To find the share of As replaced by P at which CaCdAsCl (P-6m2) has a lattice parameter c of 6.098 Å (within 0.007 Å), calculations were run with PBE using VASP 6.6.1. Calculations exist at 0, 25, 50, 75 and 100 %. Settings in between were not run.

A first run is made at 50 %. It gives 6.028 Å. That is too low, but one result alone does not tell which way to move. So the next run is at 75 %, which gives 5.993 Å.

The direction was wrong, so the next setting is 25 %, on the opposite side. The result is 6.062 Å. Since the last step did not go far enough, 0 % is tried next, and it gives 6.095 Å. The result is within the tolerance, so the search stops here.

For reference, every run mentioned so far is collected in the following table in the order it was carried out.

| share replaced (%) | c (Å) |
|---|---|
| 50 | 6.028 |
| 75 | 5.993 |
| 25 | 6.062 |
| 0 | 6.095 |